Setting the transverse strain of BaGe (Cmcm) by varying the strain along [001] under uniaxial stress

Calculations with PBEsol in VASP are used to find the strain along [001] under uniaxial stress at which BaGe (Cmcm) has a transverse strain of −0.20 %, to within 0.04 %. Calculations are available for -2, -1, +1 and +2 % only.

A first run at −1 % gives 0.21 %. The result is too high, and a crystal that is stretched in one direction usually shrinks across it. The next setting is therefore +2 %, for which −0.41 % is obtained.

A linear estimate from the last two runs places the target at about +1.0 %, so the nearest available setting, +1 %, is used. It gives −0.21 %. The target is thus met within the tolerance after three runs.